Target: a density of 7.407 g/cm³ ± 0.020 g/cm³ for Te (Pm-3m). Runs with LDA in GPAW 26.7.0 vary the pressure until the target is met. Runs are possible only at 0, 1.5, 3 and 4.5 GPa.

The first try uses 1.5 GPa and yields 7.125 g/cm³. Because pressure raises the density, a value that is too low calls for a step toward 4.5 GPa. That run yields 7.410 g/cm³.

This meets the target of 7.407 g/cm³ within the tolerance, and the search stops. To reach 7.407 g/cm³ exactly, interpolation suggests a setting of about 4.47 GPa.